At which strain along [001] under uniaxial stress does the density of MoB (I4_1/amd) reach 8.741 g/cm³, within 0.010 g/cm³? Calculations with mBEEF in VASP are used to find out. For this, the options are -4.5, -3, -1.5 and 0 %, with nothing outside that list.

First up is -3 %, giving 8.864 g/cm³.

So far the result is too high, and stretching a crystal usually lowers its density. That points to -1.5 %, and the run there gives 8.801 g/cm³.

By a linear estimate from the last two points, the target sits at about -0.1 %. The run at 0 %, the closest available, gives 8.736 g/cm³.

This is close enough to 8.741 g/cm³, and the search ends.